Selecting among crystals of space group C2/m by minimum direct gap

This section identifies which of 9 crystals of space group C2/m reaches a minimum direct gap of 1.131 eV to within 0.100 eV. Each candidate is calculated in turn with PBE in VASP 6.6.1. Structural relaxation had been carried out with LDA before the present calculations. The mean atomic mass of each candidate is already known and is listed below.

| candidate | mean atomic mass (u) |
|---|---|
| ZrSiGe2O8 | 33 |
| SiGe2SnO8 | 35 |
| MgV2O6 | 25 |
| Si5Ge | 36 |
| HfSiGe2O8 | 40 |
| TiO2 | 27 |
| AlGaO3 | 29 |
| YScInN3 | 48 |
| Pb2SeS | 131 |

Earlier results for crystals of space group C2/m link a higher mean atomic mass to a smaller minimum direct gap in most cases, and the candidates are chosen accordingly.

The first candidate is ZrSiGe2O8, with a calculated minimum direct gap of 2.540 eV. The value is too high. We therefore turn to YScInN3, whose mean atomic mass is higher at 48 u, and obtain 1.061 eV. With a result matching 1.131 eV, this crystal is the one sought, identified after two runs.